The question addressed here is at which biaxial strain in the (001) plane the in-plane stress of AlCoCuAg (I-4m2) comes to 1.10 GPa within 0.30 GPa. Calculations with PBEsol in VASP provide the answer. Runs can be carried out at -2, -1, +1 and +2 %, and at no other setting.

Starting at −2 %, the calculation returns −3.43 GPa. Physical reasoning fixes the next step. The present value is too low, and more stretching needs more tensile stress, so the search continues with −1 %, giving −1.49 GPa. Following a straight line through the two latest results leads to about +0.3 %. The nearest setting, +1 %, produces 1.01 GPa. This satisfies the tolerance, which concludes the search.